Setting pressure to obtain a target density for BaPbNCl (Pmm2)

Runs with HSE06 in the unnamed code were made to find the pressure at which BaPbNCl (Pmm2) had a density of 6.2 g/cm³, within 0.1 g/cm³. Runs were possible only at the following settings: 0, 1.5, 3, 4.5 and 6 GPa.

At 0 GPa, the first run gave 6.0 g/cm³.

Because pressure raises the density, a result that was too low indicated which side to search next. The workflow ran 1.5 GPa and obtained 6.2 g/cm³.

With the result within the tolerance around the target of 6.2 g/cm³, the search was complete after two runs.